Among 10 crystals that contain tin, I looked for one with a band gap of 1.2 eV to within 0.1 eV, running mBJ in VASP on one candidate after the other. All geometries come from an earlier relaxation with PBE+D3(BJ). Here is the mean atomic mass for all candidates, which was known beforehand.

\begin{tabular}{lrr}
\hline
candidate & structure & mean atomic mass (u) \\
\hline
SnSe2 & CdI2 type & 92 \\
CdSnO2 & P4mm & 66 \\
GeSn3Se8 & P-3m1 & 88 \\
Ca2CdSnCl8 & P4mm & 50 \\
PtSnS4 & P-3m1 & 74 \\
MgSnO2 & Imma & 44 \\
MgSnO3 & P4mm & 38 \\
GeSn2Se6 & C2/m & 87 \\
Sn3Se2S4 & Cm & 71 \\
GeSn3Se8 & P2/m & 88 \\
\hline
\end{tabular}

The choice follows a trend seen in earlier results for crystals that contain tin: those with a higher mean atomic mass mostly have a smaller band gap. First up is GeSn3Se8 (P2/m). Its band gap comes out at 0.6 eV. Since the value falls short, a candidate with a lower mean atomic mass comes next. That is PtSnS4 (74 u), which gives 1.2 eV. The value is acceptably close to 1.2 eV, which makes this crystal the answer.